The biaxial strain in the (100) plane at which the volume per atom of Co4Pd (I4/mmm) comes to 11.309 Å³, within 0.020 Å³, is sought. Calculations were performed with PBEsol in VASP. No settings other than -1.5, -0.75, 0, +0.75 and +1.5 % were considered in the calculations.

The search is started at +1.5 %, where 11.529 Å³ is obtained.

The next run used 0 %, which gave 11.312 Å³. This setting was chosen on the side indicated by physics, since stretching a crystal usually gives it more volume and the preceding value was too high. The deviation from the target is within the tolerance. The search was therefore closed.